**Matching a target band gap within a set of crystals that contain sulfur**

The task is to find, among 15 crystals that contain sulfur, a crystal with a band gap of 0.776 eV within 0.100 eV. We calculate one candidate after another with TASK, using GPAW. For the geometry, we rely on a prior relaxation with PBEsol.

Before the search, we collect the known mean atomic mass of every candidate in a table.

```
candidate,structure,mean atomic mass (u)
Cd2TeS,P-4m2,96.1
SnPbSeS,P3m1,109.2
CdS,wurtzite,72.2
MgCd2SeS2,Imm2,65.4
In2Cu2Te3S,C2,96.4
Zn2GaCuS4,I-42m,49.0
Hg2SeS,P3m1,128.1
AlS,Pnnm,29.5
BeHg2Te2S,Imm2,116.2
NaInS2,R-3m,50.5
Cd2Hg2SeS3,P3m1,100.1
MnS,Cmc2_1,43.5
Cd2SeS,P3m1,84.0
ZnAg2SnS4,I-42m,66.0
ZnAg2SnS4,Aem2,66.0
```

Among crystals that contain sulfur, a higher mean atomic mass mostly goes with a smaller band gap, according to earlier results. This guides which candidate I pick next. Our first calculation treats ZnAg2SnS4 (Aem2) and gives a band gap of 1.140 eV. Since the last value is too high, the next candidate is CdS, with a higher mean atomic mass of 72.2 u. We obtain 2.724 eV. The result for CdS moves away from the target, against the rule of thumb, so the mean atomic mass is not all that counts. We continue the search. With the result above the target, we turn to a higher mean atomic mass. The candidate Hg2SeS has a mean atomic mass of 128.1 u and gives 0.174 eV. From a linear estimate based on the last two results, we expect the target near a mean atomic mass of 114.9 u. The nearest remaining candidate is BeHg2Te2S, at 116.2 u, which yields 0.579 eV. Drawing a straight line through the last two points, we find the target at a mean atomic mass of roughly 110.4 u. We choose SnPbSeS, whose mean atomic mass of 109.2 u lies closest, and obtain 0.203 eV. For SnPbSeS, the result departs from the target, which the rule of thumb does not predict. Other factors besides the mean atomic mass play a role, so we continue. To raise the result, we look for a crystal with a lower mean atomic mass. In2Cu2Te3S, at 96.4 u, gives 0.809 eV. The result falls within the tolerance, so this is the crystal the search is after.